The question for Zn7HgSe4S4 (Pm) is which biaxial strain in the (001) plane gives a density of 5.14 g/cm³ within 0.01 g/cm³. Runs with PET-MAD-S 1.6 in UPET settle it. The available runs cover -1, 0, +1 and +2 % and no other settings.

Starting from +2 %, the calculation returns 5.08 g/cm³.

The value so far is too low. Since stretching a crystal usually lowers its density, the next run moves to 0 %. It gives 5.22 g/cm³.

From the last two runs, a linear estimate gives +1.1 %. At +1 %, the closest available setting, the result is 5.15 g/cm³.

That meets the target of 5.14 g/cm³ within the tolerance. The search ends after three runs.

Every run described above appears in the following table, in order of execution.

\begin{tabular}{lr}
\hline
strain (\%) & density (g/cm³) \\
\hline
2 & 5.08 \\
0 & 5.22 \\
1 & 5.15 \\
\hline
\end{tabular}